I look for an electron affinity of 7.190 eV, within 0.200 eV, among 15 films that contain oxygen. The calculations are done with r2SCAN in VASP, one crystal at a time. I should add that the structures themselves were relaxed earlier with PBE, not with the method used for these values. Here is the band gap of each candidate, as found in earlier calculations.

```
candidate      crystal structure                   film  band gap (eV)
LiBiO3(11-20)               R-3c                  8.2 Å            0.4
Ta2O5(100)                  Pmmn                  9.7 Å            2.7
CsNa2BO3(100)                  –  9 Å, O at the surface            2.3
SiO2(0001)                P3_121                  7.4 Å            4.0
LaBO3(010)                P2_1/m                  5.1 Å            4.1
KClO3(100)                  Pnma                  6.9 Å            6.2
LiGeBO4(100)                 I-4                 11.4 Å            3.9
GeSnO4(010)               Pmn2_1                  9.3 Å            2.0
GeO2(001)                 rutile                  8.7 Å            0.9
AlGaO3(0001)                 R-3                 17.9 Å            4.2
LaVO4(100)              I4_1/amd                 11.3 Å            3.2
TaNbO5(010)                   Cm                  9.6 Å            2.5
Al2O3(110)                  C2/m                  5.7 Å            4.6
ZrO2(100)               P4_2/mnm                  9.8 Å            4.4
MgZnO2(110)               P4/mmm                  8.6 Å            1.8
```

Among films that contain oxygen, a larger band gap has mostly gone with a smaller electron affinity in earlier results, so I let that steer the search.

Starting with CsNa2BO3(100), I get 1.927 eV. The result is too low. The next candidate should have a smaller band gap, so I take GeO2(001), with 0.9 eV, and obtain 6.515 eV. From a linear estimate based on the last two results, the target should lie near a band gap of 0.7 eV. The closest remaining candidate is LiBiO3(11-20) (0.4 eV). It gives 7.186 eV. The result lies within the tolerance of the target, which makes this the crystal I wanted.